Finding the share of Ta replaced by Sb that gives Ta2O5 (Pmmn) a chosen gap between filled and empty levels

We want to know at which share of Ta replaced by Sb the gap between filled and empty levels of Ta2O5 (Pmmn) reaches 1.31 eV, within 0.05 eV. We answer this with PBEsol calculations in the unnamed plane-wave code. Runs are available at 0, 6.25, 12.5 and 25 % and at no other settings.

Starting at 12.5 %, we get a result of 2.22 eV. That is above the target. To learn which way to go we need a second point, and at 6.25 % the result is 2.23 eV. The last step went the wrong way, so the next run is at 25 %, on the other side. It gives 1.33 eV. With this result inside the tolerance, we stop after three runs.